The question considered here is which of 9 crystals of space group Fm-3m has a formation energy of -2.288 eV/atom, within 0.060 eV/atom. The formation energy is calculated for one candidate at a time with r2SCAN in the unnamed code. As a guide, the table below gives the mean atomic mass, which is known for every candidate:

| candidate | mean atomic mass (u) |
|---|---|
| YNbPb2O6 | 69.22 |
| Sr2GaOsO6 | 53.12 |
| Sr6ZrO8 | 49.66 |
| ZrHfCd2O6 | 59.05 |
| Ti3Ta | 81.14 |
| HfVF6 | 42.93 |
| Ba2TiRuO6 | 51.96 |
| Cs2LiLaCl6 | 62.44 |
| Cs2GePbCl6 | 75.84 |

Among crystals of space group Fm-3m, a higher mean atomic mass has generally gone together with a higher formation energy in earlier results, and the search makes use of this. The first calculation concerns Ti3Ta, and the result is 0.093 eV/atom. This is too high, so a crystal with a lower mean atomic mass is taken next: Sr2GaOsO6, whose mean atomic mass is 53.12 u. It gives -2.290 eV/atom. This value agrees with the target of -2.288 eV/atom within the tolerance, so this crystal is the one sought.